## Screening films that contain gallium for a given band gap

Among 11 films that contain gallium, a crystal is sought whose band gap is 0.986 eV ± 0.100 eV. Candidates are calculated one by one with PBEsol in VASP.

The table lists the mean nearest-neighbour distance of each candidate as obtained in earlier calculations.

```
candidate          crystal structure                     film  mean nearest-neighbour distance (Å)
GaIn2As3(010)                     Cc                   12.6 Å                                2.505
MgGaNi2(110)                 Heusler                    8.3 Å                                2.486
GaAlP2(100)                   Pmn2_1                    5.8 Å                                2.328
Al2GaInSb4(11-20)                R3m                    8.8 Å                                2.676
AlGa2In2As5(100)                Imm2                    4.1 Å                                2.449
Ga4Au3Sb2(111)                     –  10 Å, Sb at the surface                                2.643
AlGa3O6(0001)                      –   9 Å, Al at the surface                                1.877
AlGa2AsP2(100)                 I-4m2                    7.8 Å                                2.353
AlGaInAu2(0001)                    –  13 Å, Al at the surface                                2.612
GaB2N3(100)                     Imm2                    6.8 Å                                1.581
MgAlGaO4(11-20)                  R3m                    6.3 Å                                1.855
```

For films that contain gallium, earlier results indicate that the band gap is mostly smaller where the mean nearest-neighbour distance is larger. The search uses this as a guide. Calculation begins with AlGa3O6(0001), which gives 3.095 eV. Since the value lies above the target, AlGaInAu2(0001) is chosen for its larger mean nearest-neighbour distance of 2.612 Å. It yields 0.000 eV. From a straight line through the two latest results, the mean nearest-neighbour distance sought is about 2.378 Å, so AlGa2AsP2(100), whose mean nearest-neighbour distance of 2.353 Å is nearest among those remaining, is calculated next. It gives 1.026 eV. With this result the crystal matches the target of 0.986 eV within the tolerance, and the search stops.